# Finding a crystal with the right band gap among crystals that contain gallium

We have 16 crystals that contain gallium, and we want the one whose band gap comes to 3.07 eV, give or take 0.10 eV. Each candidate gets its own PBEsol calculation in VASP.

Each candidate's volume per atom is already known from earlier calculations, and the table collects them:

| candidate | volume per atom (Å³) |
|---|---|
| Al3Ga2In3P7N (Cm) | 20.63 |
| Al2GaInSb4 (P-42m) | 30.37 |
| Al3Ga2BN6 (Cm) | 9.94 |
| Al2GaBP4 (P3m1) | 18.11 |
| AlGa2P3 (I-4m2) | 20.23 |
| Al7GaP8 (Pm) | 20.43 |
| AlGaS5 (I-4) | 20.00 |
| GaNi (CsCl type) | 11.86 |
| V2GaInO8 (P-1) | 10.40 |
| ScAl2Ga5O12 (R3) | 9.68 |
| GaInAg2O4 (P-3m1) | 13.26 |
| Sc2GaInS6 (Cm) | 21.10 |
| GaIn2As2P (Immm) | 20.63 |
| LaGaSb2 (C222_1) | 26.81 |
| Y2ScAlGa4N8 (P3m1) | 13.12 |
| GaAu2Sn2Sb (P-4m2) | 23.65 |

For crystals that contain gallium, earlier results suggest that a larger volume per atom mostly goes with a smaller band gap. That tells us which candidate to try.

Starting with LaGaSb2, the band gap is 0.00 eV.

As the result falls short of the target, Al3Ga2BN6, with a smaller volume per atom of 9.94 Å³, is calculated next and gives 3.06 eV.

This is the crystal we were looking for, so the search ends here.